At which biaxial strain in the (100) plane does the electronic permittivity of Ga2O3 (C2/m) come to 4.22, within 0.01? Calculations with PBEsol, run in the unnamed code, are used to settle this. Calculations are limited to a fixed set of settings, namely -2.4, -1.2, 0, +1.2 and +2.4 %.

The first run, at 0 %, gives 4.18. As the result is too low and the direction of change is not yet known, the workflow tries −2.4 % next and obtains 4.12. The linear estimate from the last two runs is about +1.6 %. Taking the nearest available setting, +1.2 %, the calculation gives 4.22. This result lies within the tolerance around the target of 4.22, so the search stops here after three runs.